The uniaxial stress of Zn3Ni3Au2 (P-4m2) should reach -0.6 GPa, within 0.2 GPa. The strain along [001] under uniaxial stress needed for this is found by revTPSS calculations in VASP 6.6.1. Only the settings -1.5, -0.75, +0.75 and +1.5 % are accessible to the calculations.

The run at +1.5 % comes first and gives 1.7 GPa. The result so far is too high. The search continues on the side indicated by the fact that more stretching needs more tensile stress, with +0.75 % giving 0.8 GPa. By linear estimate from the last two runs, the target lies at about -0.42 %. The run at -0.75 %, the nearest setting available, gives -0.7 GPa. The result is within tolerance, which ends the search after three runs.